**Finding a crystal with a given minimum direct gap among crystals of four elements**

Among 11 crystals of four elements, one with a minimum direct gap of 4.96 eV, within 0.05 eV, was to be found. Candidates were calculated one at a time with PBE in VASP. The table below gives the mean nearest-neighbour distance for each candidate, as obtained in earlier calculations.

| candidate | structure | mean nearest-neighbour distance (Å) |
|---|---|---|
| Ca2NbBiO6 | I4/m | 2.12 |
| MgCd2PbO4 | Amm2 | 2.14 |
| NaBiP2Se6 | P2_1 | 2.36 |
| BaBIF4 | F-43m | 2.00 |
| HfSi2Ge3N8 | Pm | 1.80 |
| Sr2PtWO6 | I4/m | 2.10 |
| SrZrAl2O6 | P4/mmm | 2.00 |
| Li2TaNbO6 | Fm-3m | 2.14 |
| Zn5TeSe2S2 | I-4m2 | 2.45 |
| Na2Ag2BrCl3 | Pmm2 | 2.81 |
| CaCdSn6S8 | P-42m | 2.73 |

For crystals of four elements, a larger mean nearest-neighbour distance has been found in earlier results to go mostly with a smaller minimum direct gap. The choice was guided by this.

The first candidate taken was Ca2NbBiO6, and its minimum direct gap came out as 2.10 eV. Too low a result was obtained, and the next candidate, BaBIF4, was picked for its smaller mean nearest-neighbour distance of 2.00 Å. Its result is 4.98 eV. This lies within the tolerance, and the search was stopped after two runs, with this crystal as the result.